The question is which of 12 crystals that contain gallium reaches a longitudinal speed of sound of 5.99 km/s, with a tolerance of 0.10 km/s. PBEsol calculations in GPAW test one candidate at a time. The known mean atomic masses of the candidates are listed below.

```
candidate     structure  mean atomic mass (u)
Ga2CuAgSe4          I-4                    78
Ga2CdPbAs4        I-42m                    95
Ga2AgAsSeS       C222_1                    72
MnCr3AlGa          P4mm                    51
GaAgSe2           P-4m2                    84
AlGaRu2         Heusler                    75
Ti3Ga          P6_3/mmc                    53
GaAs        zinc blende                    72
Ga2Te5             I4/m                   111
GaAlAs2           P-4m2                    62
MgGa3        Cu3Au type                    58
GaAlAs2            P3m1                    62
```

Within crystals that contain gallium, mean atomic mass and longitudinal speed of sound mostly move in opposite directions in earlier results, with a higher mean atomic mass giving a lower longitudinal speed of sound. This guides which candidate comes next. The first candidate is GaAlAs2 (P-4m2), and its longitudinal speed of sound comes out as 5.31 km/s. Since the value is too low, MnCr3AlGa follows, with its lower mean atomic mass of 51 u. The result is 7.24 km/s. A straight line through the last two results puts the target at a mean atomic mass of about 58 u. Of those left, MgGa3 comes nearest (58 u), and it gives 3.80 km/s. The last two results, joined by a straight line, suggest a mean atomic mass of about 54 u. Among the remaining crystals, Ti3Ga at 53 u is closest. It gives 6.02 km/s. This crystal meets the target within the tolerance, which ends the search.